The aim is to find which of 9 crystals that contain silicon has a band gap of 0.84 eV, within 0.07 eV. The band gap is calculated with optB88-vdW in CP2K, one candidate at a time. The calculations start from structures that had previously been relaxed with PBE.

The table below gives the known mean atomic mass of every candidate.

```json
[
  {"candidate": "Zr2Ti3W3Si8 (Pmm2)", "mean atomic mass (u)": 68.9},
  {"candidate": "Si13Ge (R3m)", "mean atomic mass (u)": 31.3},
  {"candidate": "TaSi2 (I4/mmm)", "mean atomic mass (u)": 79.0},
  {"candidate": "La2AlPt4Si2Ge (P2_1/m)", "mean atomic mass (u)": 121.4},
  {"candidate": "HfSiC2 (P3m1)", "mean atomic mass (u)": 57.6},
  {"candidate": "Si2Ge (Cm)", "mean atomic mass (u)": 42.9},
  {"candidate": "ZnSiN2 (Pna2_1)", "mean atomic mass (u)": 30.4},
  {"candidate": "SiGe3O8 (C2/m)", "mean atomic mass (u)": 31.2},
  {"candidate": "Ti3SiO8 (C2/m)", "mean atomic mass (u)": 25.0}
]
```

In earlier results for crystals that contain silicon, candidates with a higher mean atomic mass have mostly had a smaller band gap. This is used here to narrow the choice.

We begin with HfSiC2, for which the calculation gives 0.76 eV. The result lies below the target, so the next choice is Si2Ge, with a lower mean atomic mass of 42.9 u. This gives 0.47 eV. The calculation for Si2Ge did not follow the rule of thumb, as its result lies further from the target. The mean atomic mass is thus only a rough guide, and the search proceeds. To raise the value toward the target, we move to a lower mean atomic mass with Si13Ge, whose mean atomic mass is 31.3 u. Its result is 0.80 eV. This crystal is therefore the one that was looked for, and the search ends here.